The aim is an electron affinity of 3.244 eV for MgZnO2 (P3m1), within 0.007 eV. The thickness of a film with (11-20) faces required is searched for with r2SCAN in the unnamed plane-wave code. Calculations are available for 4.9, 6.6, 8.2 and 9.9 Å only.

The search is started at 6.6 Å, which gives 3.158 eV.
This is too low, and the direction of the required change is not known from one run, so a second run is made at 4.9 Å. It gives 3.089 eV.
The direction was wrong, so the setting is changed to 9.9 Å, on the opposite side. At 9.9 Å, 3.239 eV is obtained.
The target of 3.244 eV is met within the tolerance, and the search is stopped.